**Matching a wanted Young's modulus across crystals that contain zinc**

The task is to find, among 10 crystals that contain zinc, a crystal whose Young's modulus is 60.4 GPa within 1.0 GPa. Each candidate is calculated in turn with PET-OMAD-S+D3(BJ), using UPET.

Previous calculations supply the volume per atom for all candidates. They are collected in the following table.

```
candidate     structure  volume per atom (Å³)
Zn3AlGaN4            Cc                13.839
Mg2ZnCdSe4         P3m1                24.831
Mg3Zn4CdS8           Pm                20.486
MgZn2CdSe4           Pm                23.889
Mg2ZnCdS4          P3m1                21.571
Mg2ZnCdTe4         P3m1                30.946
Zn6TeSe3S2           C2                21.391
ZnCd2Se3           Imm2                25.243
CdZnS2             P3m1                21.257
ZnCu2SnSe2S2         P1                20.249
```

The choice of candidate rests on a trend from earlier results for crystals that contain zinc. Those with a larger volume per atom mostly show a lower Young's modulus.

The first candidate is MgZn2CdSe4, with a Young's modulus of 52.0 GPa.

Too low, so we move to a smaller volume per atom. For CdZnS2, with 21.257 Å³, the result is 60.7 GPa.

This is the crystal sought. It was found after two runs.